Calculations with PW91 in GPAW 26.7.0 were used to find the pressure that brings the mean nearest-neighbour distance of Na2Te (antifluorite) to 3.099 Å within 0.010 Å. Within this data set, the setting takes the values 0, 1.5, 3, 4.5 and 6 GPa only.

The initial calculation at 0 GPa yields 3.173 Å.

The value obtained so far is too high, and pressure usually brings the atoms closer together. The search therefore moved to 1.5 GPa, where the result is 3.102 Å.

The result agrees with the target of 3.099 Å within the tolerance, so no further runs were made.